### Finding the share of O replaced by N that gives HfGeO4 (Cmmm) a chosen distance to the site's neighbours

For HfGeO4 (Cmmm), the distance to the site's neighbours depends on the share of O replaced by N. The search seeks a distance to the site's neighbours of 2.058 Å, within 0.002 Å. The calculations use Quantum ESPRESSO with PBE. Calculations are available only at 0, 6.25, 12.5 and 25 %.

The search starts at 6.25 %. This gives 2.053 Å. The result is too low. A second run at 12.5 % shows the direction. It gives 2.057 Å. The result lies within the tolerance. No further runs were needed.